Among 8 crystals of space group I-4m2, I look for one with an elastic constant C11 of 98.88 GPa, allowing 7.00 GPa either way. Each candidate is calculated separately with MACE-MPA-0 in MACE.

The table shows the formation energy of the candidates, taken from earlier calculations.

\begin{tabular}{lr}
\hline
candidate & formation energy (eV/atom) \\
\hline
Ga2BSbAs2 & 0.020 \\
CuAg2Sn & 0.054 \\
Zr2HfSiO8 & -3.260 \\
Ag3Pd3Sb2 & -0.204 \\
Cd5TeSe4 & -0.601 \\
ZrCoNiSi2 & -0.808 \\
HfCoNiSi2 & -0.758 \\
Ga2CuPS2 & -0.515 \\
\hline
\end{tabular}

I choose the next candidate using a trend from earlier results: in crystals of space group I-4m2, a higher formation energy mostly comes with a lower elastic constant C11.

I start with ZrCoNiSi2, whose elastic constant C11 comes out as 281.50 GPa.

To bring the value down, I go to a crystal with a higher formation energy: Ga2BSbAs2 (0.020 eV/atom). It gives 88.76 GPa.

The result lies below the target. Next I take Ag3Pd3Sb2, with a lower formation energy of -0.204 eV/atom, and obtain 116.56 GPa.

My three runs did not turn up the crystal I was after. Judging by the results and by the rule that steered the search, its formation energy ought to lie between -0.204 eV/atom and 0.020 eV/atom. I have no untried candidate there, so I stop. The best I found was Ga2BSbAs2, at 88.76 GPa.